Calculations with PBE0@PBE in GPAW 26.7.0 determine at which biaxial strain in the (001) plane the band gap of SiO2 (rutile) reaches 8.024 eV, to within 0.020 eV. Before these calculations, all structures had been relaxed with PBEsol. The accessible settings are limited to 0, +0.8, +1.6 and +2.4 %.

Starting at 0 %, the value is 8.277 eV. An extreme setting was tried first and returned a value above the target. The search continues on the one side left, with +1.6 %, which gives 8.011 eV. That result meets the target of 8.024 eV within the tolerance. The search stops after two runs.